The aim here is to find the pressure at which the density of SiO2 (rutile) reaches 4.382 g/cm³, within 0.004 g/cm³. Calculations with BKS in LAMMPS 22 Jul 2025 provide the answer. Runs are available at 0, 2, 4 and 8 GPa and at no other settings.

Starting at 0 GPa, the calculation returns 4.361 g/cm³.

So far the result is too low. Physics offers a guide here: pressure raises the density. Following that hint, the next run uses 4 GPa and yields 4.402 g/cm³.

A straight line through the last two runs reaches the target at about 2.0 GPa. The nearest available setting is 2 GPa, which gives 4.382 g/cm³.

That is within the tolerance, so the search ends there, after three runs.